Among 11 crystals that contain sulfur, we look for one whose density lies within 0.200 g/cm³ of 3.357 g/cm³. The calculations use Quantum ESPRESSO at the WC level, one candidate at a time.

Each candidate's mean atomic mass has already been determined and is shown in the following table.

| candidate | structure | mean atomic mass (u) |
|---|---|---|
| Cd3TeS2 | P3m1 | 88 |
| KLiZnS2 | I-4m2 | 35 |
| Cd2HgTe2S | Imm2 | 119 |
| Cd2TeS | P-4m2 | 96 |
| Li2S | antifluorite | 15 |
| Sc2S3 | C2/m | 37 |
| HgS | zinc blende | 116 |
| CoPdSO | R3m | 53 |
| CdS | rock salt | 72 |
| Zn3TeS2 | P3m1 | 65 |
| GeS2 | I-42d | 46 |

The search draws on a trend seen in earlier results for crystals that contain sulfur, where a higher mean atomic mass mostly comes with a higher density. We begin with Li2S, which gives 1.670 g/cm³. Since the value is too low, GeS2 is tried next because of its higher mean atomic mass of 46 u. Its result is 3.228 g/cm³. This is the crystal the search was looking for, so it ends here.